### The electron affinity of films that contain tellurium: picking a crystal that meets a target

Here is a search problem. Which of these 10 films that contain tellurium has an electron affinity of 4.29 eV to within 0.05 eV? We answer it with GPAW at the HSE06@PBE level, one candidate after another. The structures used here were relaxed beforehand with PBE. For each candidate, the band gap is known from earlier calculations and is shown in the table.

| candidate | crystal structure | film | band gap (eV) |
|---|---|---|---|
| CdTe(110) | zinc blende | 4.7 Å | 2.6 |
| Pb4TeS3(100) | C2/m | 21.3 Å | 1.1 |
| HgTe(10-10) | P3_121 | 10.9 Å | 1.5 |
| HfGeTe4(110) | Cmc2_1 | 3.8 Å | 2.0 |
| Cd2TeS(110) | – | 9 Å, S at the surface | 1.6 |
| SrTe2(001) | Pa-3 | 4.0 Å | 2.2 |
| Pb3TeSeS(11-20) | P3m1 | 8.9 Å | 1.7 |
| TeO2(001) | P2_12_12_1 | 17.6 Å | 4.2 |
| Y2Te2O(11-20) | P-6m2 | 8.0 Å | 1.8 |
| Cd3TeSe2(110) | – | 13 Å, Te at the surface | 1.5 |

Earlier results for films that contain tellurium show that those with a larger band gap mostly have a smaller electron affinity. We use this to guide the choice.

As a first try we take CdTe(110). The calculated electron affinity is 3.25 eV. Since the result is too low, Pb4TeS3(100) comes next. Its band gap of 1.1 eV is smaller. The calculation gives 4.27 eV. This crystal fits the target, and the search is done.